We want the thickness of a film with (10-10) faces that brings the mean nearest-neighbour distance of LuS (NiAs type) to 2.6622 Å, give or take 0.0008 Å. Calculations with PBEsol, run in the unnamed plane-wave code, are used to find it. Only 9.4, 12.5, 15.7 and 18.8 Å are on offer as run settings.

We begin at 18.8 Å, which gives 2.6644 Å.

Value too high on the first run, at the limit of the range. With only one side left to try, 15.7 Å is the obvious next step. It returns 2.6622 Å. That is near enough to 2.6622 Å. Search finished after two runs.